# Setting the formation energy of La2Al3Ga3Pd4 (P6/mmm) through the choice of share of Pd replaced by Pt

Which share of Pd replaced by Pt gives La2Al3Ga3Pd4 (P6/mmm) a formation energy of -0.9197 eV/atom, within 0.0050 eV/atom? Runs with PBEsol in VASP settle it. Calculations are limited to the settings 0, 25, 50, 75 and 100 %.

The run at 25 % comes first and returns -0.8523 eV/atom. The value exceeds the target. To find the direction, a second run is made at 0 %. It gives -0.8247 eV/atom.

From a straight line through the last two points, the target lies at about 86 %. At 75 %, the nearest available setting, the run gives -0.9009 eV/atom. A straight line through the last two results points to roughly 94 %. We take 100 %, the nearest setting available, and get -0.9216 eV/atom. That meets the target -0.9197 eV/atom within the tolerance. Search complete after four runs.